My question here is simple: what share of Ga replaced by Sn brings the maximum gap near the Fermi level of Al2Ga4AsP5 (Cm) to 1.31 eV, give or take 0.03 eV? To find out, I ran LDA calculations in GPAW 26.7.0. The structures themselves come from an earlier relaxation with PBEsol. The settings available to me were limited to 0, 8.33, 12.5 and 25 %.

The first calculation, at 12.5 %, comes out at 0.84 eV. The value is below the target. With only one point I cannot yet tell the direction, so my second run is at 25 %, giving 0.69 eV. That step went the wrong way, so I tried 0 %, on the other side. It gives 1.29 eV. That is close enough to the target of 1.31 eV, so the search ends after three runs.